Aim: find among 10 crystals that contain germanium one whose formation energy is -2.74 eV/atom, within 0.10 eV/atom. Candidates are run one by one with MACE-MPA-0 in MACE 0.3.16.

For each candidate, the mean nearest-neighbour distance from previous calculations is listed below.

<table>
<tr><th>candidate</th><th>structure</th><th>mean nearest-neighbour distance (Å)</th></tr>
<tr><td>SiGe5P8</td><td>Pm</td><td>2.3215</td></tr>
<tr><td>GeSnO3</td><td>Cm</td><td>1.9101</td></tr>
<tr><td>Hf2GeC</td><td>Imm2</td><td>2.3243</td></tr>
<tr><td>Ge2SnS3</td><td>C2/m</td><td>2.6946</td></tr>
<tr><td>HfTi2Ge3O9</td><td>P4/mmm</td><td>2.0685</td></tr>
<tr><td>Hf3Ge3N8</td><td>R-3m</td><td>1.9905</td></tr>
<tr><td>ZrNb2GeO8</td><td>I-42m</td><td>1.9484</td></tr>
<tr><td>SiGe7</td><td>Amm2</td><td>2.4400</td></tr>
<tr><td>ZrHfGe2O8</td><td>I-4m2</td><td>1.8261</td></tr>
<tr><td>ZrCoSi2Ge2</td><td>R3m</td><td>2.4139</td></tr>
</table>

Among crystals that contain germanium, a larger mean nearest-neighbour distance has mostly gone with a higher formation energy in earlier results. The search uses this as a guide. First up is Hf3Ge3N8, which gives -0.76 eV/atom. That is too high, so a crystal with a smaller mean nearest-neighbour distance is next: ZrHfGe2O8, whose mean nearest-neighbour distance is 1.8261 Å. It gives -2.71 eV/atom. This is the crystal we were looking for, so the search stops here.